Among 9 crystals that contain germanium, which one reaches a mean nearest-neighbour distance of 2.12 Å, within 0.03 Å? We calculate the mean nearest-neighbour distance with PBEsol in SIESTA, candidate by candidate.

We already know the mean atomic mass of every candidate. It is listed below:

```
candidate	mean atomic mass (u)
Cu2GeTe3 (Imm2)	97
Sc2SiGeO7 (Cm)	28
Si5Ge2C3 (Cm)	32
SnGeSiC (P3m1)	58
Ge2CO6 (C222)	28
Si2GePbO8 (P3m1)	39
GeBi2S4 (I-4m2)	88
Zn2CuGeO4 (R3m)	41
NiRuSiGe (P2_1/m)	65
```

Earlier results for crystals that contain germanium show a trend. Those with a higher mean atomic mass mostly have a larger mean nearest-neighbour distance. We use this to guide the choice.

1. The first candidate is NiRuSiGe. Its mean nearest-neighbour distance comes out as 2.37 Å.
2. Above the target, so we move to a lower mean atomic mass. Zn2CuGeO4 (41 u) yields 1.96 Å.
3. Drawing a straight line through the last two results gives about 50 u for the mean atomic mass. Of those left, SnGeSiC (58 u) is nearest: 2.12 Å.

This is the crystal we were looking for. Its result matches the target, 2.12 Å.